The volume per atom of LuTaO4 (P-4m2) is to be brought to 10.499 Å³, within 0.050 Å³, by adjusting the pressure. Each setting is calculated with PBE using VASP. Calculations are available only at the following settings: 0, 5, 10, 15 and 20 GPa.

The search begins at 5 GPa, which gives 11.184 Å³. The next run uses 10 GPa and gives 10.917 Å³. This choice follows from the value so far being too high, since pressure lowers the volume per atom. A linear estimate based on the last two runs gives about 17.8 GPa. Taking the nearest available setting, 20 GPa, the result is 10.478 Å³. This is within the tolerance, and the search ends after three runs.

For reference, the runs described above are tabulated here in the order in which they were performed.

| pressure (GPa) | volume per atom (Å³) |
|---|---|
| 5 | 11.184 |
| 10 | 10.917 |
| 20 | 10.478 |